## A survey of crystals with the wurtzite structure in search of a wanted minimum direct gap

The task is to pick, from 8 crystals with the wurtzite structure, a crystal with a minimum direct gap of 4.97 eV within 0.30 eV. We calculate the minimum direct gap with LDA in ABINIT 10.8.3, one candidate at a time. These calculations start from structures previously relaxed with PBE.

The following table gives the known mean atomic mass for every candidate.

```
candidate,mean atomic mass (u)
SnC,65
BeO,13
BN,12
ZnS,49
ZnSe,72
BeTe,68
ZnO,41
BeS,21
```

Earlier results for crystals with the wurtzite structure show that those with a higher mean atomic mass mostly have a smaller minimum direct gap. This guides the choice of the next candidate. The search opens with BeO, whose minimum direct gap is 7.42 eV. This is too high, so we turn to a crystal with a higher mean atomic mass: ZnO, with 41 u. It gives 0.71 eV. A linear estimate from the last two results suggests a mean atomic mass near 23 u. The closest remaining candidate is BeS, at 21 u, which yields 4.96 eV. This crystal is the one we were looking for, found after three runs.